We want to know the pressure at which MgZnCd2Te4 (Pm) has a band gap of 2.760 eV, to within 0.020 eV. The runs below were done with PBE0@PBE in GPAW. The atomic positions and cell shapes were taken from a prior relaxation with r2SCAN. Keep in mind that runs exist for 0, 1.5, 3, 4.5 and 6 GPa only.

We start at 0 GPa, which gives 2.461 eV. With the first run at the edge of the range and its value too low, there is just one direction left. We continue with 3 GPa and obtain 2.678 eV. A linear estimate from the last two runs puts the target near 4.1 GPa. We use the closest available setting, 4.5 GPa, and get 2.769 eV. The result lies within the tolerance, and no further runs are needed.